The aim is to find the thickness of a film with (100) faces at which SiO2 (P4_2/mnm) has an electron affinity of 4.080 eV, to within 0.010 eV. Runs are made with PBE in VASP 6.6.1. The calculations are limited to 4.2, 6.4, 8.5 and 10.6 Å, and no other settings are possible.

Starting at 6.4 Å, the value comes out as 4.174 eV.

This is too high, and one run does not show which way to go, so a second run is made at 8.5 Å. It gives 4.083 eV. That is close enough to the target 4.080 eV, and the search ends after two runs.